Calculations with PBE in VASP were used to determine the biaxial strain in the (0001) plane for which LiHF2 (R-3m) reaches a birefringence of 0.097, within 0.001. Calculations are available only at -2, -1, 0, +1 and +2 %, so the answer is limited to these settings.

A first calculation at 0 % yields 0.101. Since the value is too high and one run cannot tell which way to go, we checked -2 % as well and found 0.106. From a straight line through the two latest points, the target should lie at about +1.6 %. The closest setting, +2 %, gives 0.097. This is within the tolerance, which ends the search after three runs.